## A crystal with the chosen formation energy among crystals that contain carbon

Of 13 crystals that contain carbon, I want the one whose formation energy is -0.74 eV/atom, within 0.06 eV/atom. Calculations with PBEsol in CP2K are done for one candidate at a time.

The volume per atom of each candidate is known from earlier calculations and is listed below.

```
candidate  structure  volume per atom (Å³)
HfSiCN            Cm                10.875
Si3SnC2         P321                14.725
ZrSiC2          P3m1                13.202
Ta3NbC4         Pmmm                10.902
Ta4CN3          Cmmm                10.534
Si5C           P-6m2                16.649
V2PC        P6_3/mmc                10.837
SiGe3C2         P3m1                16.772
V4CN3           Cmmm                 8.566
CaHgC2O6         R-3                12.425
TaC        rock salt                10.891
ZrSiC2           R3m                13.284
GeSn6C            Cm                29.265
```

The choice is guided by earlier results for crystals that contain carbon. In these, crystals with a larger volume per atom mostly also have a higher formation energy.

1. V2PC is calculated first and gives -0.81 eV/atom.
2. The result is below the target. I turn to a crystal with a larger volume per atom, Ta3NbC4 (10.902 Å³), which gives -0.72 eV/atom.

With this, the crystal that meets the target of -0.74 eV/atom is found, and the search ends.